Finding the right band gap among crystals that contain lanthanum

We looked among 8 crystals that contain lanthanum for one whose band gap came to 4.50 eV, within 0.20 eV, calculating one candidate after another with r2SCAN in the unnamed plane-wave code.

Earlier calculations had already given the volume per atom of each candidate, as listed below.

```
candidate             volume per atom (Å³)
LaTaO4 (Cmc2_1)                       13.7
La2CdSiO6 (R-3)                       12.3
La3GdPt4Bi4 (P-43m)                   27.3
La2Mn2Se2O3 (I4/mmm)                  18.0
La2ZnSi (Amm2)                        26.7
NaLaZr2O6 (Imm2)                      13.5
La2ScInO6 (R-3)                       13.7
LaInAs (I4_1md)                       27.9
```

Among crystals that contain lanthanum, a larger volume per atom had mostly gone together with a smaller band gap in earlier results. The search made use of this.

First came LaTaO4, and its band gap turned out to be 3.88 eV.

Since the value was below the target, La2CdSiO6 was tried next, with a smaller volume per atom of 12.3 Å³. The result was 4.44 eV.

That was close enough to 4.50 eV, so this crystal was the one the search had been looking for. It took two runs.